### Screening crystals of space group P-3m1 for a target longitudinal speed of sound

We go through 16 crystals of space group P-3m1 one at a time, computing the longitudinal speed of sound with PBEsol in the unnamed code, until one lands within 0.300 km/s of 6.579 km/s.

For guidance we list the known mean atomic mass of each candidate:

```
candidate   mean atomic mass (u)
Y3Mg2In                     71.7
Zr2TiN3                     45.4
Zr2NbC2N                    52.2
Ca2ZnO3                     32.3
Ta2VC3                      74.8
TaMoC2                      75.2
In3Ir2                     145.8
SiC5                        14.7
AlFe2Sn                     64.3
Sr3SeS2                     67.7
Sr2MnPbO6                   53.3
CdPb2SeS2                  111.7
Ti2VC3                      30.5
Zr2NbCN2                    52.6
Hf2TiCN2                    74.1
BaSrLi2Bi2                 109.5
```

Within crystals of space group P-3m1, earlier results show that a higher mean atomic mass mostly means a lower longitudinal speed of sound. The search relies on this rule for these crystals only.

Starting candidate Ti2VC3. Result: 10.311 km/s. Since the value is too high, we try Hf2TiCN2, which has a higher mean atomic mass (74.1 u). Result: 6.812 km/s. This crystal fits 6.579 km/s, so the search closes after two runs.